Which of 12 crystals of the CdI2 type has a volume per atom of 18.354 Å³, within 0.500 Å³, was determined by calculating the volume per atom of the candidates one by one with LDA in GPAW. For each candidate, the mean atomic mass is already known and is given in the table below.

| candidate | mean atomic mass (u) |
|---|---|
| ZrSe2 | 83 |
| VSe2 | 70 |
| TaSe2 | 113 |
| MnNi2 | 57 |
| TaS2 | 82 |
| TiSe2 | 69 |
| RuS2 | 55 |
| SnO2 | 50 |
| CaSi2 | 32 |
| HfSe2 | 112 |
| NiO2 | 30 |
| TiTe2 | 101 |

Earlier results for crystals of the CdI2 type show that those with a higher mean atomic mass mostly have a larger volume per atom. This trend was used to guide the choice of candidates. The calculation for TaSe2, chosen as the first candidate, yielded 20.375 Å³. The value being above the target, the next candidate was TiTe2, which has a lower mean atomic mass (101 u). It gave 24.345 Å³. The value for TiTe2 runs against the assumed trend and lies further from the target, which shows that more than the mean atomic mass is involved. Further candidates were considered. As the value was too high, VSe2 was taken next because of its lower mean atomic mass of 70 u. A value of 18.155 Å³ was obtained. This crystal matches the target of 18.354 Å³ within the tolerance and was accordingly taken as the result of the search.